Calculations with GFN1-xTB in tblite 0.8.0 are used to find out at which share of As replaced by P the Young's modulus of InAs (zinc blende) equals 49.7 GPa, to within 2.0 GPa. The set of settings for which runs can be carried out is fixed to 0, 25, 50, 75 and 100 %.

At 25 %, the first calculation gives 41.3 GPa.

The result lies below the target. With only one run, the direction is not yet known, so the next run is placed at 0 %. It gives 35.8 GPa.

The result moved away from the target. The search therefore turns to the other side, at 50 %, which gives 50.2 GPa.

That is close enough to the target of 49.7 GPa, and the search stops after three runs.

If the results are interpolated, the setting for exactly 49.7 GPa comes out at about 48.6 %.